The search covers 14 crystals of space group P4mm that contain oxygen and looks for a mean nearest-neighbour distance of 2.159 Å within 0.020 Å. Each candidate is calculated in turn with SevenNet-0 in SevenNet 0.13.0.

The mean atomic mass of each candidate is already known:

```
candidate     mean atomic mass (u)
Sr2ZrTiO6                    41.03
La2SnPbO2                   105.95
SrRu2PbO6                    59.30
Ba2HfTiO6                    59.70
BaTiO3                       46.64
Re2MoTeO12                   49.25
LaInAg2Se2O2                 82.43
BaSrTi2O6                    41.67
BaZrNbPbO6                   62.47
LiSnO3                       34.73
NaPb2BiO6                    74.24
HfTi2Sn3O9                   51.62
Ba2SrTi3O9                   43.32
MgZrO3                       32.71
```

Within crystals of space group P4mm that contain oxygen, candidates with a higher mean atomic mass have mostly shown a larger mean nearest-neighbour distance in earlier results, which directs the selection.

1. Run 1: La2SnPbO2, giving 2.640 Å.
2. The result lies above the target, so the search moves to a lower mean atomic mass. Ba2HfTiO6, at 59.70 u, gives 2.161 Å.

The search stops here, since this crystal matches 2.159 Å.